Selecting from crystals that contain platinum by mean nearest-neighbour distance

From a set of 9 crystals that contain platinum, a crystal with a mean nearest-neighbour distance of 2.621 Å, within 0.010 Å, is to be found. For this, PBE calculations in VASP are carried out on one candidate after another. For all candidates, the mean atomic mass is available beforehand, as listed below.

<table>
<tr><th>candidate</th><th>structure</th><th>mean atomic mass (u)</th></tr>
<tr><td>Ag2PtO2</td><td>R-3m</td><td>89</td></tr>
<tr><td>PdPt3Ge4</td><td>Pm</td><td>123</td></tr>
<tr><td>Al4CuPt</td><td>P4/mmm</td><td>61</td></tr>
<tr><td>CoPdPt</td><td>P3m1</td><td>120</td></tr>
<tr><td>NiPd2PtSi4</td><td>Pm</td><td>72</td></tr>
<tr><td>Mn2ZnPt</td><td>P4mm</td><td>93</td></tr>
<tr><td>CoPt2Mo3Si3</td><td>P3m1</td><td>91</td></tr>
<tr><td>GdZn2AgPt2</td><td>Imm2</td><td>131</td></tr>
<tr><td>TiAlCoPt</td><td>P4mm</td><td>82</td></tr>
</table>

For crystals that contain platinum, the mean nearest-neighbour distance is mostly larger where the mean atomic mass is higher, according to earlier results. This relation informs the selection.

For NiPd2PtSi4, the first candidate, the result is 2.395 Å. The result lies below the target. Moving to a higher mean atomic mass, the next candidate is CoPdPt (120 u), which gives 2.620 Å. The result matches the target of 2.621 Å within the tolerance, so this crystal is the one sought, found after two runs.